The question addressed by these PBEsol calculations in VASP is at which biaxial strain in the (100) plane the mean nearest-neighbour distance of Sr2ZnN2 (I4/mmm) equals 2.1347 Å, within a tolerance of 0.0030 Å. Only the settings -2, -1, 0, +1 and +2 % were available for the runs.

A first calculation at 0 % returns 2.1016 Å.
At this point the result is too low. It is known that stretching a crystal usually moves its atoms apart. This points the search toward +1 %, where the value is 2.1180 Å.
A straight line through the last two runs reaches the target at about +2.0 %. The nearest available setting is +2 %, which gives 2.1347 Å.
Since this falls within the tolerance, the search is finished.

The table below lists all runs described above, in the order in which they were made.

```
strain (%)  mean nearest-neighbour distance (Å)
0                                        2.1016
1                                        2.1180
2                                        2.1347
```